# Search for the biaxial strain in the (10-10) plane at which ZnCdSn2O6 (R3) reaches a set volume per atom

At which biaxial strain in the (10-10) plane does the volume per atom of ZnCdSn2O6 (R3) come to 12.07 Å³, within 0.01 Å³? I settle this with MACE-MPA-0+D3(BJ) calculations in MACE. The protocol allows runs at -2.25, -1.5, -0.75 and 0 % and at no other settings.

I start at 0 %. The result is 12.37 Å³. So far the value is too high. It is known that stretching a crystal usually gives it more volume. I therefore choose -0.75 % as the next setting and obtain 12.27 Å³.

From a straight line through the last two results, I expect the target near -2.25 %. At -2.25 %, the nearest setting I can use, the result is 12.07 Å³. This is close enough to 12.07 Å³, so no further run is needed.